At what biaxial strain in the (001) plane does the mean nearest-neighbour distance of CsLiSnN2 (P-4m2) reach 2.2961 Å, within 0.0006 Å? Calculations with PBEsol+D3(BJ) in SIESTA 5.4.2 answer this. Only -0.5, 0, +0.5 and +1 % are open to calculation.

Start at 0 %. This gives 2.2997 Å. So far the result is too high. We know that stretching a crystal usually moves its atoms apart. That points to -0.5 %, which gives 2.2959 Å. Close enough to the target of 2.2961 Å. The search ends after two runs.